Let us find the share of Cu replaced by Ag at which Y2ScCu3O6 (C2/m) reaches a volume per atom of 14.38 Å³, to within 0.06 Å³. We try settings one at a time, calculating each with the unnamed plane-wave code at the r2SCAN level. Keep in mind that results can be obtained for 0, 33.3, 66.7 and 100 % only, so those are the settings we can check.

As a starting point we take 33.3 %, which gives 14.80 Å³. Too high so far. To see which way the value moves, we make a second run at 0 %, which gives 14.41 Å³. We are within the tolerance now, and the search stops.